Here the question is which of 12 crystals of space group C2/m reaches a maximum zone-centre phonon frequency without LO shift of 572.83 cm⁻¹, give or take 20.00 cm⁻¹. The maximum zone-centre phonon frequency without LO shift is computed for one candidate at a time, with PET-OMat-S in UPET.

For each candidate, the mean nearest-neighbour distance is available from earlier calculations:

| candidate | mean nearest-neighbour distance (Å) |
|---|---|
| SiGe2 | 2.41 |
| NbCr3C4 | 2.00 |
| Pb4Te2SeS | 3.11 |
| MnCoSb6 | 2.56 |
| WMo3N4 | 2.18 |
| CsYMg8 | 3.18 |
| TiW4 | 2.73 |
| CaZrAl8 | 2.75 |
| Zr2HfMoN4 | 2.22 |
| Nb4AlN5 | 2.10 |
| Hf2Ti5N7 | 2.15 |
| Co2Rh | 2.50 |

Earlier results for crystals of space group C2/m show that those with a larger mean nearest-neighbour distance mostly have a lower maximum zone-centre phonon frequency without LO shift, and we use this to guide the choice.

We start with Pb4Te2SeS, which gives 149.51 cm⁻¹.

Because the last result is too low, the next choice is Zr2HfMoN4, a crystal with a smaller mean nearest-neighbour distance (2.22 Å). It gives 582.55 cm⁻¹.

The result is within the tolerance, so this is the crystal we were looking for.